Selecting a crystal from crystals that contain cadmium by its density

Among 15 crystals that contain cadmium, the workflow searches for one with a density of 5.5 g/cm³ within 0.1 g/cm³. The density is obtained from PBE calculations in Quantum ESPRESSO, one candidate at a time.

The following table gives the mean atomic mass of every candidate, which is known in advance.

| candidate | structure | mean atomic mass (u) |
|---|---|---|
| ZnCd3Te3Se | R3m | 108 |
| Mg3Cd3Se2S4 | P3m1 | 58 |
| Zn3CdSe2S2 | Cmm2 | 66 |
| Cd2BiAsS6 | P-31m | 70 |
| TlCd3 | R-3m | 135 |
| CaZnCd2O4 | Pm | 49 |
| Sr2Cd5Co5 | P-6m2 | 86 |
| Cd2Pb3Se2S3 | R3m | 110 |
| ZnCdSe2 | P-4m2 | 84 |
| Cd5Se2S3 | R-3m | 82 |
| CaCd2P2 | P-3m1 | 65 |
| ZnCdTe2 | Pmn2_1 | 108 |
| CdHgSeS | R3m | 106 |
| Be4CdSe5 | I-4m2 | 54 |
| Cd3Se2S | Cc | 88 |

Previous results for crystals that contain cadmium point to a common trend, in which candidates with a higher mean atomic mass mostly have a higher density. This trend is used to pick the next candidate.

The search begins with CaCd2P2, which gives 4.8 g/cm³. Since the value is too low, a candidate with a higher mean atomic mass is chosen next. This is ZnCdSe2, whose mean atomic mass is 84 u, and its result is 5.3 g/cm³. The last two results, joined by a straight line, meet the target at a mean atomic mass of about 92 u. Of the remaining crystals, Cd3Se2S (88 u) is closest. It gives 5.1 g/cm³. The result for Cd3Se2S moved away from the target, against the rule of thumb, so the mean atomic mass is not all that decides the outcome. The search continues. To bring the value up, the next candidate should have a higher mean atomic mass. The choice is ZnCd3Te3Se, at 108 u, which gives 5.5 g/cm³. With this result inside the tolerance, the crystal is identified, and the workflow stops after four runs.